To establish the pressure at which the volume per atom of SiSn3O8 (Cmmm) equaled 11.04 Å³ to within 0.05 Å³, a series of PBE calculations was run in GPAW 26.7.0. Only the settings 0, 5, 10, 15 and 20 GPa were available for the calculations.

The first run, at 0 GPa, gave 11.29 Å³. The value obtained so far was too high. Since pressure lowers the volume per atom, the search moved to 5 GPa, which gave 11.02 Å³. With this value within the tolerance, the search ended.